Search among films with (10-10) faces that contain manganese for a given surface energy

Goal: find one of 14 films with (10-10) faces that contain manganese with a surface energy of 1.84 J/m², within 0.10 J/m². Candidates are calculated one by one with PET-OMat-S in UPET. For each candidate, the mean nearest-neighbour distance is known from earlier calculations. The table shows these values.

| candidate | crystal structure | film | mean nearest-neighbour distance (Å) |
|---|---|---|---|
| MnCo(10-10) | R-3m | 4.2 Å | 2.2756 |
| Mn3Ir(10-10) | P6_3/mmc | 8.8 Å | 2.4270 |
| ZrMn2(10-10) | P6_3/mmc | 8.4 Å | 2.5591 |
| MnSb(10-10) | NiAs type | 14.2 Å | 2.7113 |
| NbMnAs2(10-10) | P-3m1 | 6.2 Å | 2.5120 |
| MnInCu4(10-10) | P6_3mc | 8.4 Å | 2.5492 |
| MnTe(10-10) | NiAs type | 7.3 Å | 2.7565 |
| Mn3CdTe4(10-10) | P-3m1 | 11.0 Å | 2.8345 |
| MnCrSe2(10-10) | P-3m1 | 13.2 Å | 2.6237 |
| Mn3Ga2InNi6(10-10) | P-3m1 | 3.6 Å | 2.3884 |
| MnAl2Si(10-10) | P6_3/mmc | 6.9 Å | 2.4629 |
| RbMnBr3(10-10) | P6_3/mmc | 6.6 Å | 2.8536 |
| NbMn(10-10) | R-3m | 3.5 Å | 2.2511 |
| TaMn2(10-10) | P6_3/mmc | 4.1 Å | 2.4337 |

Among films with (10-10) faces that contain manganese, a larger mean nearest-neighbour distance mostly goes with a lower surface energy. Earlier results show this, and the search uses it.

We start with RbMnBr3(10-10). It gives 0.05 J/m². This is too low. So a crystal with a smaller mean nearest-neighbour distance is next: NbMnAs2(10-10), with 2.5120 Å. It gives 0.92 J/m². The result is below the target. Next is MnCo(10-10), whose mean nearest-neighbour distance is smaller, at 2.2756 Å. It gives 2.68 J/m². A linear estimate from the last two results gives a mean nearest-neighbour distance of about 2.3884 Å. The closest remaining candidate is Mn3Ga2InNi6(10-10), at 2.3884 Å. The result is 1.77 J/m². This crystal is the match. The search took four runs.